The search ran over 13 crystals of four elements, looking for a maximum zone-centre phonon frequency without LO shift of 201.4 cm⁻¹ within 20.0 cm⁻¹. Candidates were calculated one after another with MACE-MPA-0 in MACE 0.3.16.

Earlier calculations had already given us the volume per atom of all the candidates. They are listed here.

```
candidate,structure,volume per atom (Å³)
Pd2Ru3Si3Ge2,Cmmm,13.678
La2YAlO6,P4/mmm,13.646
SrAl2SnO6,R3,11.130
ZrHfTi2Se8,P422,23.061
LaYCO,R3m,17.153
Ge4SnTe2Se3,I4mm,26.138
InCu2Au2Sb,I4mm,18.854
HfTiCrN3,P3m1,9.777
TiTaCuRu,F-43m,15.156
Ca2ZrTiO6,Amm2,14.397
Zr3NbC2N2,R-3m,12.171
GaInB2N4,Amm2,9.406
Sr2CaTa3O9,Cmmm,13.262
```

Among crystals of four elements, earlier results showed a larger volume per atom mostly going with a lower maximum zone-centre phonon frequency without LO shift, and that guided which candidate we picked. We picked La2YAlO6 to start with, and it came out at 795.4 cm⁻¹. It was too high, so we went for a crystal with a larger volume per atom. That was Ge4SnTe2Se3, at 26.138 Å³, and it came out at 194.7 cm⁻¹. This was the crystal we wanted, so we stopped there.